The task is to find the share of Co replaced by Ir at which Co4C (Pm-3m) has a lattice parameter a of 4.06 Å, allowing a deviation of 0.02 Å. To do so, we perform calculations with PET-OMat-S in UPET 0.3.1. The available settings are limited to 0, 25, 50 and 100 %, and the answer must be sought among these.

A first calculation is made at 0 %. The result is 3.71 Å. With the first run at an end of the range and its result too low, the remaining candidates lie on one side. 25 % is run next and gives 3.78 Å. The last step went in the right direction but not far enough, so we go further, to 50 %. This gives 3.89 Å. A straight line through the last two results reaches the target at about 89 %. The nearest available setting is 100 %, which gives 4.07 Å. The value agrees with the target of 4.06 Å within the tolerance, which concludes the search after four runs.